I search for the biaxial strain in the (10-10) plane that gives MgZnSe2 (R3m) a volume per atom of 24.390 Å³, within 0.030 Å³. The runs use PBEsol in the unnamed code. Keep in mind that the setup allows 0, +0.8, +1.6 and +2.4 % and nothing else.

The first result, at 0 %, is 24.178 Å³. At this point the result is too low, and stretching a crystal usually gives it more volume. That points to +1.6 %, and the run there gives 24.592 Å³. Drawing a straight line through the last two results, I expect the target near +0.82 %. I run the nearest available setting, +0.8 %, and get 24.384 Å³. This lies within the tolerance, so I stop the search.